A formation energy of -1.5081 eV/atom, within 0.0500 eV/atom, was sought among 11 crystals of space group P2/m by calculating one candidate at a time with PBE+D3(BJ) in VASP 6.6.1.

Values of the volume per atom, obtained in earlier calculations, are available for all candidates and are listed below.

```
candidate  volume per atom (Å³)
HfSn3Se8                   25.4
NbPtS4                     18.8
CaCdH4O4                   10.3
Mg2Br3Cl                   25.4
TaInSe4                    24.1
VPtTe2Se2                  22.4
TiSnTe4                    28.6
HfMoS4                     18.7
Bi4Te3Se3                  30.9
Hf2TiSnS8                  21.1
SiSnSe2S2                  22.1
```

For crystals of space group P2/m, earlier results indicate that the formation energy is mostly higher where the volume per atom is larger. This was taken into account when the candidates were chosen. The first candidate is Hf2TiSnS8, whose formation energy was calculated as -1.2932 eV/atom. As the value exceeded the target, NbPtS4, whose volume per atom is smaller at 18.8 Å³, was calculated next and gave -0.6398 eV/atom. Against the rule of thumb, NbPtS4 led away from the target. The volume per atom is thus not the sole factor, and further candidates were considered. A crystal with a smaller volume per atom was needed after this high value, and CaCdH4O4, at 10.3 Å³, was calculated, giving -1.5195 eV/atom. This crystal is thus the one that was looked for, and no further candidates were calculated.